For CaYMg4 (P-6m2), the biaxial strain in the (0001) plane giving a volume per atom of 27.2 Å³ within 0.1 Å³ is located by calculations with PET-OMat-S in UPET 0.3.1. Calculations are available only at the following settings: -1.6, -0.8, 0, +0.8 and +1.6 %.

Starting at -1.6 %, the calculation returns 26.4 Å³.
It is known that stretching a crystal usually gives it more volume. As the value was too low, the search moved to 0 %, and the result was 26.9 Å³.
Linear estimation from the last two runs places the target near +0.96 %. The closest available setting, +0.8 %, gives 27.2 Å³.
This lies within the tolerance of the target value, and the search ends here.